The mean nearest-neighbour distance of InN (wurtzite) as a function of biaxial strain in the (0001) plane

We searched for the biaxial strain in the (0001) plane that brought the mean nearest-neighbour distance of InN (wurtzite) to 2.205 Å, to within 0.001 Å, using PET-OMat-S calculations in UPET. Only a fixed set of settings was available for the simulations: 0, +1.2, +2.4 and +3.6 %.

The initial run was made at 0 % and gave 2.184 Å. The value so far was too low. Since stretching a crystal usually moves its atoms apart, the next run used +1.2 %, which gave 2.198 Å.

That step went the right way but not far enough, so the next run was at +2.4 %, further on. It gave 2.202 Å. The last two runs, joined by a straight line, pointed to roughly +3.3 %. At +3.6 %, the closest setting on offer, the result was 2.205 Å. With that, the target of 2.205 Å was met, and the search stopped.